**Finding the biaxial strain in the (010) plane that gives TiTaAl2 (Amm2) the wanted density**

The question for TiTaAl2 (Amm2) is which biaxial strain in the (010) plane puts its density at 7.109 g/cm³, allowing 0.020 g/cm³ either way. We find out with PET-MAD-S 1.6 calculations in UPET 0.3.1. The settings available for the runs were -1, 0, +1 and +2 %, and no others.

At 0 %, the first calculation gives 7.200 g/cm³.

The value so far is too high. Since stretching a crystal usually lowers its density, the next setting should lie on the side that corrects this, so we try +1 %, which gives 7.100 g/cm³.

Since the result now agrees with the target within the tolerance, no further runs are needed.